Which of 11 crystals of space group Cm had a band gap of 4.735 eV, within 0.200 eV? To find out, we calculated the band gap of one candidate at a time, using PBEsol in CP2K 2026.2. Before starting, we collected the formation energy of every candidate from earlier calculations, as shown in the following table.

| candidate | formation energy (eV/atom) |
|---|---|
| TiTaNb2Al8 | -0.3365 |
| Sn2Sb2Te5 | -0.1495 |
| RbPTeH2O3 | -1.4268 |
| ZrHf3O8 | -3.5833 |
| HfIn2SiO7 | -2.4004 |
| HfGa2MoO8 | -2.2869 |
| Sc2TiSiO7 | -3.2916 |
| Sc2AlGaS5O | -1.6259 |
| NiPt3Si4 | -0.6960 |
| Al5CuIr | -0.3091 |
| AlIn4SbAs4 | -0.1887 |

We used a trend seen in earlier results for crystals of space group Cm: those with a higher formation energy mostly had a smaller band gap. This guided which candidate we picked.

1. The search started with Al5CuIr. The calculation gave 0.000 eV.
2. Since the value was too low, the next candidate needed a lower formation energy. We took ZrHf3O8 (-3.5833 eV/atom), which gave 4.753 eV.

Its result fell within the tolerance of the target, and we ended the search after two runs.